Here the task is to pick, out of 11 crystals of space group Cmcm, one whose volume per atom is 23.577 Å³, within 0.500 Å³. Each candidate is run separately with PET-OMat-S in UPET 0.3.1. Below is the mean atomic mass of each candidate, which is known in advance.

\begin{tabular}{lr}
\hline
candidate & mean atomic mass (u) \\
\hline
ScZnAu & 102 \\
Zr3Te2Se & 101 \\
Co2NiSi6 & 38 \\
LaGa2Co & 84 \\
FeNiSi & 48 \\
CePt & 168 \\
FeAsO4 & 32 \\
GdPd & 132 \\
Li2CuP & 27 \\
FePO4 & 25 \\
TaCoCu & 101 \\
\hline
\end{tabular}

For crystals of space group Cmcm, earlier results suggest that a higher mean atomic mass usually comes with a larger volume per atom, so the choice follows that trend. Starting with TaCoCu, the result is 13.198 Å³. Since the result is below the target, I picked CePt, with a higher mean atomic mass of 168 u, and got 23.605 Å³. This crystal matches 23.577 Å³ within tolerance, which ends the search.